A hunt through films that contain indium for a target surface energy

The search is for one of 13 films that contain indium with a surface energy of 1.01 J/m², give or take 0.02 J/m². Each candidate is calculated in turn with PBEsol in VASP.

We can start from earlier results, which give the following values of mean nearest-neighbour distance for the candidates.

<table>
<tr><th>candidate</th><th>crystal structure</th><th>film</th><th>mean nearest-neighbour distance (Å)</th></tr>
<tr><td>GaIn4P5(100)</td><td>Imm2</td><td>6.1 Å</td><td>2.458</td></tr>
<tr><td>InP(10-10)</td><td>wurtzite</td><td>3.6 Å</td><td>2.486</td></tr>
<tr><td>Al2InAs2P(010)</td><td>Cm</td><td>8.1 Å</td><td>2.412</td></tr>
<tr><td>InPdSn2(11-20)</td><td>P-3m1</td><td>6.7 Å</td><td>2.725</td></tr>
<tr><td>Al2InBP4(11-20)</td><td>P3m1</td><td>5.6 Å</td><td>2.214</td></tr>
<tr><td>InAgBi(100)</td><td>Imm2</td><td>8.0 Å</td><td>2.866</td></tr>
<tr><td>ScGa2InO6(10-10)</td><td>P-3m1</td><td>11.5 Å</td><td>1.962</td></tr>
<tr><td>Al2Ga2InP5(100)</td><td>I-4m2</td><td>7.8 Å</td><td>2.357</td></tr>
<tr><td>GaInO3(001)</td><td>C2/m</td><td>11.8 Å</td><td>1.896</td></tr>
<tr><td>GaIn2SbAs2(010)</td><td>Cm</td><td>8.6 Å</td><td>2.544</td></tr>
<tr><td>GaIn2Sb2As(11-20)</td><td>P3m1</td><td>8.8 Å</td><td>2.639</td></tr>
<tr><td>Al2GaInP4(11-20)</td><td>P3m1</td><td>3.9 Å</td><td>2.321</td></tr>
<tr><td>InTlSe2(101)</td><td>I4/mcm</td><td>5.2 Å</td><td>2.755</td></tr>
</table>

Past results for films that contain indium point the way, since a larger mean nearest-neighbour distance in these crystals has mostly come with a lower surface energy. The search begins with Al2InBP4(11-20), giving 0.62 J/m². The result is below the target, so we turn to a crystal with a smaller mean nearest-neighbour distance, namely GaInO3(001) (1.896 Å), which gives 1.44 J/m². The linear estimate from the last two results is a mean nearest-neighbour distance of about 2.063 Å. That makes ScGa2InO6(10-10), with 1.962 Å, the nearest remaining match, and it gives 1.02 J/m². This is the crystal we were looking for.